CdTe (zinc blende): effective electron mass controlled by share of Cd replaced by Mg

The target is an effective electron mass of 0.157 mₑ for CdTe (zinc blende), to within 0.005 mₑ. The setting varied is share of Cd replaced by Mg, and each run uses PBE+D3 in SIESTA. All structures were first relaxed with PBEsol. Of all possible settings, only 0, 25, 50, 75 and 100 % are covered by calculations.

Starting at 0 % yields 0.069 mₑ. Too low a value at the very first setting, which lies at one end of the range, leaves settings on one side only. Of these, 25 % is tried next and gives 0.101 mₑ. Drawing a straight line through the two latest results puts the target near 69 %. At 75 %, the nearest setting, the result is 0.155 mₑ. The search is complete after three runs, since the result lies within the tolerance.